The aim is to determine the pressure for which GaSb (zinc blende) attains a minimum direct gap of 0.90 eV, within a tolerance of 0.02 eV. The calculations are carried out in GPAW with MS2. Calculations are available only at the following settings: 0, 1, 2, 3 and 4 GPa.

At 0 GPa, the initial calculation yields 0.44 eV. At the extreme setting used first, the value was too low. This leaves only the settings on one side to be tried. The run at 1 GPa gives 0.56 eV. The straight line defined by the last two runs meets the target at approximately 3.8 GPa. The next run is therefore made at 4 GPa, the nearest available setting, giving 0.89 eV. With this result inside the tolerance, the search is complete after three runs.